Determination of the biaxial strain in the (0001) plane at which AlBN2 (P3m1) attains a prescribed volume per atom

This problem asks for the biaxial strain in the (0001) plane that brings the volume per atom of AlBN2 (P3m1) to 8.21 Å³, within 0.02 Å³. Each run is a WC calculation in ABINIT. Only the settings -3, -2, -1 and 0 % are available for the runs.

Starting at -3 %, the calculation gives 7.78 Å³. It is known that stretching a crystal usually gives it more volume. As the value so far is too low, the next setting lies on the side this indicates, and the run at -2 % gives 7.92 Å³. Drawing a straight line through the last two points puts the target near +0.1 %. The next run is therefore made at 0 %, the nearest available setting, and gives 8.20 Å³. The target is thus met within the tolerance, and the search concludes after three runs.

The table below summarises every run described so far, arranged in the order of execution.

```
strain (%),volume per atom (Å³)
-3,7.78
-2,7.92
0,8.20
```